Adjustment of strain along [010] under uniaxial stress to reach a chosen mean nearest-neighbour distance for CrWN2 (Pmm2)

At which strain along [010] under uniaxial stress the mean nearest-neighbour distance of CrWN2 (Pmm2) reaches 2.1118 Å, within 0.0004 Å, is determined below by a series of PBE calculations in SIESTA 5.4.2. The available runs are restricted to the settings -2, -1, 0, +1 and +2 %.

Starting at 0 %, the calculation returns 2.1139 Å. It is known that stretching a crystal usually moves its atoms apart. With the present value too high, the appropriate next setting is −1 %, and it gives 2.1120 Å. With this result the target of 2.1118 Å is met within the tolerance, and the search ends.